# Finding the biaxial strain in the (001) plane at which GaIn3As2P2 (Cm) reaches a given volume per atom

Using PBEsol in VASP 6.6.1, we search for the biaxial strain in the (001) plane at which the volume per atom of GaIn3As2P2 (Cm) lies within 0.06 Å³ of 26.67 Å³. The setting cannot be varied freely here, because results can be obtained at 0, +1.5, +3 and +4.5 % and at no other values.

A first calculation at 0 % yields 25.36 Å³.

So far the value is too low. Since stretching a crystal usually gives it more volume, the next setting should lie on the side that corrects this, and we therefore try +3 %, which gives 26.21 Å³.

The straight line through the two latest runs meets the target at about +4.6 %. Taking the nearest available setting, +4.5 %, we find 26.63 Å³.

This is within the tolerance of the target, so the search ends here.